### Identifying a crystal with a specified electron affinity among films with (100) faces that contain oxygen

A search was undertaken among 13 films with (100) faces that contain oxygen for an electron affinity of 2.1 eV, within 0.1 eV. Candidates are treated individually, with PBEsol in the unnamed plane-wave code. Earlier calculations give the following values of the mean nearest-neighbour distance for the candidates.

| candidate | crystal structure | film | mean nearest-neighbour distance (Å) |
|---|---|---|---|
| NbGaO4(100) | I-4m2 | 5.7 Å | 1.885 |
| Li2MgZrO4(100) | I-4m2 | 8.4 Å | 2.040 |
| Ca4As2O(100) | I4/mmm | 4.5 Å | 2.541 |
| CaLi2SiO4(100) | I-42m | 12.6 Å | 1.793 |
| GaCuO2(100) | Pna2_1 | 13.3 Å | 1.862 |
| Ga2O3(100) | Pbcn | 11.0 Å | 1.912 |
| Hf2N2O(100) | C2/m | 11.1 Å | 2.074 |
| BiVO4(100) | P4/nbm | 5.6 Å | 1.803 |
| Lu4S5O(100) | C2 | 9.8 Å | 2.362 |
| K4IrO4(100) | I4/m | 11.7 Å | 2.226 |
| Bi2SeO2(100) | I4/mmm | 7.7 Å | 2.307 |
| Sr2TaGaO6(100) | I4/m | 8.3 Å | 2.019 |
| GdGa2InO6(100) | – | 13 Å, Gd at the surface | 1.903 |

Within films with (100) faces that contain oxygen, earlier results suggest that the electron affinity is mostly smaller where the mean nearest-neighbour distance is larger. The candidates are chosen with this in mind. The first candidate is Ga2O3(100), whose electron affinity comes out as 4.4 eV. As the value is too high, the search moved to a larger mean nearest-neighbour distance, taking Lu4S5O(100) (2.362 Å). The outcome was 3.2 eV. Because the result is too high, a candidate with a larger mean nearest-neighbour distance followed, namely Ca4As2O(100) with 2.541 Å. The calculated value is 2.2 eV. As this agrees with the target of 2.1 eV, the crystal in question is the one sought, found after three runs.